Biaxial strain in the (0001) plane required for a target mean nearest-neighbour distance in Ge6SnPb (P3m1)

This memo describes a search for the biaxial strain in the (0001) plane at which Ge6SnPb (P3m1) has a mean nearest-neighbour distance of 2.5271 Å, within 0.0009 Å. Each run is a calculation with LDA in GPAW. Calculations can be run only at the following settings: 0, +0.75, +1.5 and +2.25 %.

Starting at 0 %, the calculation gives 2.5082 Å. So far the result is too low. It is known that stretching a crystal usually moves its atoms apart, and this points to +0.75 % as the next setting. That run gives 2.5141 Å. A straight line through the last two runs reaches the target at about +2.40 %. The nearest available setting is +2.25 %, which gives 2.5267 Å. The value falls within the tolerance of the target, which completes the search in three runs.